The aim of this search is to find which of 10 crystals of three elements has a density of 10.298 g/cm³, within 0.200 g/cm³. The density is calculated for one candidate at a time with PBEsol in VASP 6.6.1.

The search can draw on the mean atomic mass, which is known for each candidate and listed below.

```
candidate     structure  mean atomic mass (u)
FeCoO2            P-3m1                 36.69
La2AsN           P4/mmm                 91.69
CuRuMo2            P4mm                 89.13
ZnHF       half-Heusler                 28.46
PdSiAs     half-Heusler                 69.81
SnPb4Se5           R-3m                134.24
LiAl4Au            Cccm                 51.97
CaZnTe2           P-31m                 90.16
Ca7MgC16           Fmmm                 20.71
GaAuO2             R-3m                 74.67
```

Earlier results for crystals of three elements show that those with a higher mean atomic mass mostly have a higher density, and this guides the choice of candidates.

1. The first candidate is CuRuMo2, whose density comes out as 10.586 g/cm³.
2. Because the result is too high, a candidate with a lower mean atomic mass followed, namely GaAuO2 with 74.67 u. The calculated value is 10.350 g/cm³.

The result matches the target of 10.298 g/cm³, so this is the crystal that was looked for.